At which share of Ag replaced by Al does the bulk modulus of Ag (fcc) reach 72.0 GPa, within 1.0 GPa? Calculations with optB88-vdW in CP2K 2026.2 answer this. The available settings are limited to 0, 25, 75 and 100 %.

The run at 100 % comes first and gives 66.2 GPa. With the extreme setting, the first result was too low. The search therefore continued on the one remaining side with 75 %, which gave 71.4 GPa. The target of 72.0 GPa is met within the tolerance, and the search is complete.